Finding the biaxial strain in the (0001) plane at which MgTe (wurtzite) reaches a target volume per atom

The task is to tune the biaxial strain in the (0001) plane for MgTe (wurtzite) until its volume per atom is 33.932 Å³, give or take 0.070 Å³. Each run is a PBE calculation in GPAW 26.7.0. Only -3.6, -2.4, -1.2 and 0 % can be used as settings.

Starting at 0 % gives 34.431 Å³. So far the value is too high. Physics helps here: stretching a crystal usually gives it more volume. The next run therefore uses -2.4 % and gives 33.450 Å³.

The linear estimate from the last two runs is about -1.2 %. We take -1.2 %, the closest available setting. The result is 33.944 Å³. Close enough. The search stops after three runs.